# Solution sheet: biaxial strain in the (010) plane and the minimum optical phonon frequency of BC2N (P222_1)

For BC2N (P222_1), the minimum optical phonon frequency should be 695 cm⁻¹, within 1 cm⁻¹. Which biaxial strain in the (010) plane gives this? PBE calculations in the unnamed code are used to find out. The available settings are -2.4, -1.6, -0.8 and 0 %, and no others.

The first run is at 0 %. It gives 688 cm⁻¹.

Run one used an end setting and came out too low. That leaves settings on one side only. Next is -0.8 %, which gives 691 cm⁻¹.

Draw a straight line through the last two results. It meets the target near -1.87 %. So the next run is at -1.6 %, which gives 695 cm⁻¹.

This is within the tolerance. The search ends.